For GaP (zinc blende), we search for the thickness of a film with (110) faces that yields an ionisation energy of 5.59 eV, allowing a deviation of 0.01 eV. Each trial is a calculation with r2SCAN in GPAW 26.7.0. It should be kept in mind that the geometries come from a prior relaxation with PBE. A run is possible at each of 3.9, 7.8, 11.7 and 15.6 Å, and these are the only settings we can use.

The search opens with a run at 11.7 Å, and the result is 5.61 eV. So far the value is above the target. To learn which way to go, we make a second run at 7.8 Å, and it returns 5.66 eV. The last step went the wrong way, so the next run is at 15.6 Å, on the other side. It gives 5.59 eV. The result is close enough to the target value of 5.59 eV to fall within the tolerance, and the search is complete after three runs.